Finding the strain along [0001] under uniaxial stress that gives CdSnPb2Se4 (R3m) a chosen uniaxial stress

At which strain along [0001] under uniaxial stress does the uniaxial stress of CdSnPb2Se4 (R3m) reach 0.4 GPa, to within 0.1 GPa? We answer this with PBEsol calculations in the unnamed code. Keep in mind that runs can be done only at -1.6, -0.8, +0.8 and +1.6 %.

At +1.6 %, the first result is 0.8 GPa. So far the result is too high, and more stretching needs more tensile stress. That points to +0.8 % as the next setting. It gives 0.4 GPa. The result lies within the tolerance, and the search is done after two runs.